The task is to find which of 11 crystals of space group R3m has an elastic constant C33 of 497.27 GPa, to within 10.00 GPa. Calculations with PET-MAD-S 1.6 in UPET give the elastic constant C33 of one candidate at a time.

Earlier calculations supply the mean nearest-neighbour distance for all candidates, and the table below lists them.

```
candidate,mean nearest-neighbour distance (Å)
B5PN4,1.59
YScAl2N4,2.17
AlSbP2,2.42
Si9GeSn6,2.46
ZnAlAsS,2.36
Al3Ga4As4P3,2.40
NbWC,2.14
Al3In2As2P3,2.42
Si4GeC5,1.89
Al3In2AsP4,2.41
Al7InP8,2.38
```

The choice follows a trend from earlier results for crystals of space group R3m: those with a larger mean nearest-neighbour distance mostly have a lower elastic constant C33.

The search starts with ZnAlAsS, whose elastic constant C33 comes out at 136.58 GPa. To raise the result, the next candidate is Si4GeC5, whose mean nearest-neighbour distance of 1.89 Å is smaller. It gives 499.66 GPa. The search therefore ends with this crystal, after two runs.